We want the volume per atom of Ge7C (C2/m) to come to 19.71 Å³, within 0.03 Å³, and ask which biaxial strain in the (001) plane achieves this. The answer comes from PET-OMAD-S calculations in UPET. We can carry out runs at 0, +0.75, +1.5 and +2.25 % and at no other settings.

We begin at +1.5 % and obtain 20.12 Å³. So far the value is too high. Physics gives a clear hint here: stretching a crystal usually gives it more volume. Following that hint, we move to 0 % and obtain 19.70 Å³.

That is close enough to the target of 19.71 Å³, so we stop. Interpolation between the runs places exactly 19.71 Å³ at about +0.036 %.